## On the biaxial strain in the (001) plane required for a given density of Ta2O5 (C2/c)

At what biaxial strain in the (001) plane does the density of Ta2O5 (C2/c) reach 8.9 g/cm³, to within 0.1 g/cm³? This question is addressed here by calculations with PBEsol in VASP 6.6.1. The set of settings at which calculations were possible is limited to -1.2, 0, +1.2 and +2.4 %.

At 0 %, the initial run yields 8.7 g/cm³. Given that the present result is too low, and given that stretching a crystal usually lowers its density, the appropriate next setting is -1.2 %. It gives 8.9 g/cm³. Since this agrees with the target of 8.9 g/cm³ to within the tolerance, the search concludes after two runs.